The share of Se replaced by Te required for Zr2SeS3 (single layer) to have a lattice parameter b of 6.3948 Å, within a tolerance of 0.0030 Å, is found through a series of PET-OMAD-S calculations in UPET 0.3.1. Calculations are available only at the settings 0, 25, 50, 75 and 100 %.

A first calculation at 75 % yields 6.3758 Å. As the value falls short of the target and the direction of change is not yet known, a further run at 100 % is made. It yields 6.3938 Å. With the result inside the tolerance, the search is complete after two runs.